I search for the biaxial strain in the (100) plane that brings the mean nearest-neighbour distance of WMo (Cmmm) to 2.7480 Å ± 0.0010 Å, calculating with r2SCAN in VASP. Available settings: 0, +0.8, +1.6 and +2.4 %. Calculations at other settings are not possible.

My first run is at 0 %. It gives 2.7387 Å. The value so far is too low. Since stretching a crystal usually moves its atoms apart, I moved to +0.8 %, which gives 2.7482 Å. +0.8 % gives 2.7482 Å, which is close enough to 2.7480 Å. That completes the search in two runs. An interpolation between the runs places exactly 2.7480 Å near +0.783 %.